A worked example: strain along [0001] under uniaxial stress and the minimum direct gap of InCuO2 (R-3m)

The task is to find the strain along [0001] under uniaxial stress at which InCuO2 (R-3m) has a minimum direct gap of 0.63 eV. A result within 0.01 eV counts. We use LDA in FLEUR MaX-R8.1. The structures used here were not relaxed with the same method. They had been relaxed with PBE first. We can only run the calculation at a fixed set of settings. These are -3, -2, -1 and 0 %.

First try: 0 %. This gives 0.50 eV. We started at the extreme setting. The value was too low. So we can only move in one direction, and -1 % comes next. It gives 0.54 eV.

From a straight line through the last two results, we expect the target near -3.2 %. The nearest setting on offer is -3 %. There we get 0.63 eV. That is within the tolerance, so the search ends.